**Search over biaxial strain in the (0001) plane for a target volume per atom in Si6GeSn2C7 (P3m1)**

Task: find the biaxial strain in the (0001) plane at which the volume per atom of Si6GeSn2C7 (P3m1) reaches 13.30 Å³, within 0.02 Å³. Calculations use PBE in VASP. The search is confined to 0, +0.8, +1.6 and +2.4 %, since runs are possible at these settings only.

A first run at +2.4 % gives a value of 13.47 Å³. The result so far is too high, and stretching a crystal usually gives it more volume. On that basis the search continues with +0.8 %, which returns 13.14 Å³.

A straight line through the last two runs reaches the target at about +1.58 %. The nearest available setting, +1.6 %, gives 13.30 Å³. That meets the target of 13.30 Å³ within the set tolerance, so no further runs are needed.